## The band gap of crystals of space group F-43m that contain oxygen compared with a target value

Sought: a crystal among 12 crystals of space group F-43m that contain oxygen whose band gap is 2.14 eV, within 0.10 eV. The band gap is obtained with r2SCAN in GPAW, for one candidate at a time. For each candidate, the volume per atom had already been calculated. These values are collected in the table below.

| candidate | volume per atom (Å³) |
|---|---|
| TiSnO4 | 26.40 |
| TiSiO4 | 20.65 |
| TiCO4 | 16.30 |
| NaYCo4O8 | 10.48 |
| Zn4SiSnO8 | 10.63 |
| CsClO4 | 20.41 |
| BaNaTiNbO6 | 12.54 |
| SrCaZrTiO6 | 12.83 |
| KLaHfTiO6 | 12.87 |
| BaSrHfTiO6 | 13.34 |
| TiGeO4 | 22.77 |
| Cd4SiSnO8 | 12.81 |

Among crystals of space group F-43m that contain oxygen, a larger volume per atom has mostly been found together with a larger band gap in earlier results, and the selection was guided accordingly.

The first candidate is TiSnO4, and its band gap comes out as 4.65 eV.

The last value lies above the target. Moving to a smaller volume per atom, TiCO4 (16.30 Å³) is calculated, and 3.91 eV is obtained.

A crystal with a smaller volume per atom is required, as the last value is too high. NaYCo4O8, whose volume per atom is 10.48 Å³, yields 1.79 eV.

A straight line through the last two results puts the target at a volume per atom of about 11.44 Å³. Of the remaining candidates, Zn4SiSnO8 comes closest (10.63 Å³), and it gives 2.09 eV.

The target of 2.14 eV is matched within the tolerance by this crystal, and the search was closed after four runs.